## Searching crystals that contain boron for a given lattice thermal conductivity at 300 K

Which of these 10 crystals that contain boron has a lattice thermal conductivity at 300 K of 63.0 W/(m K), within 4.0 W/(m K)? We find out by calculating one candidate after another with PBEsol in GPAW. From earlier calculations, the transverse speed of sound of each candidate is already known:

| candidate | transverse speed of sound (km/s) |
|---|---|
| AlB2AsP2 (I-4m2) | 5.07 |
| BAsO4 (I-4) | 3.39 |
| BPO4 (I-4) | 4.64 |
| AlB3P4 (P-43m) | 6.05 |
| GaB2SbAs2 (I-4m2) | 3.58 |
| In2BP3 (I-4m2) | 2.97 |
| B2SbAs (P-4m2) | 4.22 |
| LuBO3 (R-3c) | 3.09 |
| AlGaBAs3 (P3m1) | 3.25 |
| Al3BP4 (P-43m) | 4.82 |

In earlier results for crystals that contain boron, transverse speed of sound and lattice thermal conductivity at 300 K mostly rise together: a higher transverse speed of sound, a higher lattice thermal conductivity at 300 K. That tells us where to look.

Starting with AlGaBAs3, we get a lattice thermal conductivity at 300 K of 23.4 W/(m K). Too low. So next a crystal with a higher transverse speed of sound: GaB2SbAs2, whose transverse speed of sound is 3.58 km/s. It gives 55.0 W/(m K). The value falls short. A higher transverse speed of sound should help, so BPO4, at 4.64 km/s. It gives 49.1 W/(m K). The result for BPO4 moved away from the target, against the rule of thumb. So the transverse speed of sound is not all that counts. The search goes on. Since that is too low, we pick a crystal with a higher transverse speed of sound, namely Al3BP4 at 4.82 km/s. It gives 65.3 W/(m K). This crystal meets the condition, and the search ends here.